**Finding a crystal with a chosen band gap among crystals that contain oxygen**

The question here is which of 13 crystals that contain oxygen has a band gap of 1.804 eV, within 0.200 eV. We calculate the band gap for one candidate at a time, using r2SCAN in GPAW 26.7.0. The candidates and their mean nearest-neighbour distance, as known from earlier calculations, are these:

```
candidate                 mean nearest-neighbour distance (Å)
PdO (wurtzite)                                         1.9496
KLaNb2O6 (I-42m)                                       2.1527
HfNbPb2O6 (P4/mmm)                                     2.1977
Sc2HfGeO7 (Cm)                                         1.8811
ZrHf2SiO8 (Pm)                                         1.9536
Ta2O5 (Cmmm)                                           1.9330
KNbO3 (cubic perovskite)                               2.1585
LuAlO3 (P6_3/mmc)                                      1.9291
Sr2TiPbO6 (Amm2)                                       2.0752
TiSnPb2O6 (P4mm)                                       2.0515
YNbO4 (P-4m2)                                          2.0846
TaBrO2 (P4/mmm)                                        2.1057
Ta2O5 (Pbam)                                           1.8589
```

In crystals that contain oxygen, as earlier results show, the band gap mostly decreases as the mean nearest-neighbour distance becomes larger. This served as our guide in the search.

Our first candidate, KLaNb2O6, gives a band gap of 0.000 eV. To bring the value up, we take TiSnPb2O6, which has a smaller mean nearest-neighbour distance (2.0515 Å). This gives 2.756 eV. A linear estimate from the last two results gives a mean nearest-neighbour distance of about 2.0865 Å. The closest remaining candidate is YNbO4, at 2.0846 Å. It gives 2.128 eV. A straight-line estimate through the latest two results gives a mean nearest-neighbour distance of about 2.1017 Å. Of the candidates not yet calculated, TaBrO2 lies nearest, at 2.1057 Å, and yields 1.684 eV. This is within the tolerance of the target value, so this crystal is the one we wanted and no further candidates need to be checked.